Goal: find among 11 crystals of space group Amm2 one with an effective hole mass of 2.096 mₑ within 0.060 mₑ. Candidates are calculated one after another using mBJ in VASP 6.6.1. The crystal structures were relaxed beforehand with r2SCAN.

Table of minimum direct gaps, one per candidate, from earlier calculations:

| candidate | minimum direct gap (eV) |
|---|---|
| KScHf2O6 | 4.8 |
| SrZr2PbO6 | 4.8 |
| LuHfAlO5 | 5.4 |
| NbAlPb2O6 | 1.9 |
| Sc3Al2InN6 | 2.6 |
| YSc2Al3N6 | 2.0 |
| CaZn3O4 | 3.2 |
| BaTi2SnO6 | 2.2 |
| SnH5CI3N2 | 1.2 |
| ScTaPb2O6 | 3.7 |
| Sc2Al3InN6 | 2.7 |

Among crystals of space group Amm2, a larger minimum direct gap mostly goes with a larger effective hole mass. This is known from earlier results. The search uses it to pick candidates.

First: SnH5CI3N2. Result: 0.142 mₑ. The result is below the target. KScHf2O6 has a larger minimum direct gap (4.8 eV) and is tried next. It gives 2.056 mₑ. The target was 2.096 mₑ. This crystal meets it. No further candidates are needed.